At which thickness of a film with (10-10) faces does the mean nearest-neighbour distance of Mg5Pb (P-62m) come to 3.143 Å, within 0.003 Å? This was answered with PET-MAD-S 1.6 calculations in UPET. Runs were possible only at 4.8, 9.6, 14.5 and 19.3 Å.

A first calculation at 19.3 Å returned 3.154 Å.

The search opened at an extreme setting. The value there exceeded the target, so the next run moved inward to 9.6 Å, which yielded 3.126 Å.

Results at 9.6 Å and 19.3 Å lay above and below the target, so 14.5 Å was chosen next, giving 3.143 Å.

The tolerance was met at this point, and the search for 3.143 Å was complete.